**Which of the crystals of space group P-42_1m reaches a target formation energy**

This brief searches 13 crystals of space group P-42_1m for one whose formation energy is -2.541 eV/atom, to within 0.100 eV/atom. Each candidate is calculated in turn with r2SCAN, using VASP 6.6.1. The volume per atom of each candidate is known from earlier calculations and is listed below.

| candidate | volume per atom (Å³) |
|---|---|
| WSe3 | 39.198 |
| Au3Se2 | 22.503 |
| KLaZrSnO6 | 13.589 |
| Li2GePbS4 | 22.330 |
| Sr2MgSn2O7 | 16.644 |
| MgBi2O6 | 13.106 |
| HfGeO4 | 10.878 |
| Ta2CuO6 | 11.466 |
| Sr2MgSi2O7 | 13.841 |
| Na2SrSiS4 | 27.589 |
| GaAgTe2 | 26.433 |
| HfSnS4 | 22.882 |
| HfSiO4 | 9.992 |

Among crystals of space group P-42_1m, a larger volume per atom mostly goes with a higher formation energy, according to earlier results. The search uses this to choose the next candidate. For WSe3, the first candidate, the calculated formation energy is -0.076 eV/atom. Since the value is too high, we turn to Au3Se2, with a smaller volume per atom of 22.503 Å³. The result is 0.150 eV/atom. The rule of thumb did not hold for Au3Se2, whose result lies further from the target. The volume per atom alone does not decide the outcome, and the search continues. To bring the value down, the search moves to a smaller volume per atom. With 9.992 Å³, HfSiO4 is chosen, and it gives -3.244 eV/atom. A linear estimate based on the last two results points to a volume per atom of about 12.583 Å³, and MgBi2O6, the nearest remaining candidate at 13.106 Å³, yields -1.315 eV/atom. Next comes HfGeO4, whose volume per atom of 10.878 Å³ is closest to the linear estimate of 11.127 Å³. Its result is -2.791 eV/atom. A linear estimate from the last two results places the target near a volume per atom of 11.255 Å³. The closest remaining candidate is Ta2CuO6 (11.466 Å³), which yields -2.562 eV/atom. This crystal meets the target within the tolerance, which ends the search after six runs.